At which strain along [100] under uniaxial stress does the mean nearest-neighbour distance of TiSnPb2O6 (I4mm) come to 2.070 Å, within 0.001 Å? Runs with PBEsol in VASP 6.6.1 were made to find out. No runs were possible between or beyond the listed settings, which were -2, -1, 0, +1 and +2 %.

A first run at 0 % gave 2.076 Å. The result up to this point was too high, and stretching a crystal usually moves its atoms apart. The search therefore went on with -2 %, which gave 2.070 Å. The result fell within the tolerance, and no further runs were needed.